Choice of pressure to reach a specified volume per atom for ScTaO4 (Pc)

For ScTaO4 (Pc), the pressure is sought at which the volume per atom equals 10.863 Å³ within 0.040 Å³. The search uses SevenNet-l3i5 as implemented in SevenNet 0.13.0. Only the settings 0, 3, 6 and 12 GPa are available for these runs.

The first run, at 3 GPa, gives 10.977 Å³. It is known that pressure lowers the volume per atom. With the present value too high, the search therefore moves to 12 GPa, which returns 10.402 Å³. Fitting a straight line to the last two results puts the target at roughly 4.8 GPa. The closest setting that can be used is 6 GPa, and it gives 10.767 Å³. No setting meets the tolerance. The target of 10.863 Å³ lies between the results for the neighbouring settings 3 GPa and 6 GPa, but neither is close enough. The nearer is 6 GPa, at 10.767 Å³. A straight line between the two results reaches the target at about 4.6 GPa.